### Setting the Young's modulus of AlNi (CsCl type) by pressure

Target: a Young's modulus of 173.22 GPa for AlNi (CsCl type), to within 2.00 GPa, by varying the pressure. Calculations were done with PET-OMAD-S in UPET. We can carry out calculations at 0, 2.5, 5 and 7.5 GPa, and at no other settings.

We started at 0 GPa, which gives 163.11 GPa.

Starting from an extreme setting gave a value below the target. That leaves only the settings on one side, and 5 GPa comes next, at 183.38 GPa.

From the last two runs, a linear estimate gives roughly 2.5 GPa. The run at 2.5 GPa, the closest available, yields 173.22 GPa.

That falls within the tolerance, which ends the search after three runs.